Calculations with PET-OMat-S in UPET are used to search 12 crystals of two elements. The target is a density of 4.444 g/cm³, with a tolerance of 0.400 g/cm³. One candidate is calculated at a time.

For every candidate, the mean atomic mass is already known. The table lists it.

```
candidate    structure  mean atomic mass (u)
Cu2Pt             Cmcm                107.39
Zn3S4            Fd-3m                 46.34
NiPt3       Cu3Au type                160.98
Zn8Cu5           I-43m                 64.67
Ti2W5             C2/m                144.99
AgBi2             Cmcm                175.28
Al5Ni             P2/m                 32.27
ZrCu5            F-43m                 68.16
YP           rock salt                 59.94
CuSe       zinc blende                 71.26
ZrH2          fluorite                 31.08
ReGe             P2_13                129.42
```

Among crystals of two elements, a higher mean atomic mass mostly goes with a higher density. We use this to guide the search.

The first candidate is Ti2W5. Its density comes out as 14.888 g/cm³. This is too high. The next candidate should have a lower mean atomic mass. We take Al5Ni, with a mean atomic mass of 32.27 u. It gives 3.595 g/cm³. On a linear estimate, the target corresponds to a mean atomic mass of about 40.74 u. The nearest remaining candidate is Zn3S4, with a mean atomic mass of 46.34 u. It yields 4.056 g/cm³. This crystal meets the requirement, and the search ends.